We sought, among 12 crystals that contain vanadium, a crystal with a formation energy of -0.584 eV/atom, within 0.080 eV/atom. The formation energy was calculated for one candidate at a time with PBEsol in the unnamed plane-wave code.

Each candidate's mean nearest-neighbour distance is already known from earlier calculations, and the values are tabulated as follows.

| candidate | structure | mean nearest-neighbour distance (Å) |
|---|---|---|
| VWSi4 | Cmmm | 2.56 |
| VCu3 | P6_3/mmc | 2.55 |
| VMnB | Fmmm | 2.17 |
| VMnO4 | Cmmm | 1.88 |
| V3Al | Pm-3n | 2.45 |
| HfVGe2 | P4/mmm | 2.59 |
| NbVSiC | R3m | 2.20 |
| VWO5 | I4mm | 1.81 |
| V2GeC | P6_3/mmc | 2.16 |
| NaVSO2 | P4/mmm | 2.11 |
| V4W3 | I4/mmm | 2.62 |
| V6SiSn | Pm-3 | 2.34 |

Among crystals that contain vanadium, a larger mean nearest-neighbour distance has in earlier results mostly gone with a higher formation energy. The selection of candidates was guided accordingly.

The calculation for VCu3, the first candidate, gives 0.201 eV/atom.

This is too high, so a crystal with a smaller mean nearest-neighbour distance was chosen next: V6SiSn, with a mean nearest-neighbour distance of 2.34 Å. It gives -0.292 eV/atom.

Joining the last two points by a straight line suggests a mean nearest-neighbour distance of roughly 2.22 Å. We therefore calculated NbVSiC (2.20 Å), the closest of those left, obtaining -0.473 eV/atom.

A linear estimate from the two most recent results places the target near a mean nearest-neighbour distance of 2.11 Å. The nearest remaining candidate is NaVSO2, with 2.11 Å, which yields -1.658 eV/atom.

A straight line through the last two results puts the target at a mean nearest-neighbour distance of about 2.19 Å. Of the remaining candidates, VMnB comes closest (2.17 Å), and it gives -0.535 eV/atom.

This is the crystal sought, identified after five runs.